How the share of Sb replaced by As sets the lattice parameter c of Ga3InSb4 (Amm2)

Our target is a lattice parameter c of 11.7348 Å for Ga3InSb4 (Amm2), within 0.0400 Å, and the setting to vary is the share of Sb replaced by As. Each run is a PET-OMat-S calculation in UPET. The calculations can only be run at a fixed set of settings, however: 0, 25, 50, 75 and 100 %.

We begin at 0 %, which yields 12.6470 Å.

The search began at an extreme setting, and the result came out too high. That leaves settings on one side only. Trying 50 % next gives 12.2181 Å.

That moved in the right direction but fell short, so we go further, to 75 %, and get 12.0242 Å.

The change was in the right direction, though too small. Pushing on to 100 % gives 11.7522 Å.

Close enough to the target of 11.7348 Å, that result ends the search.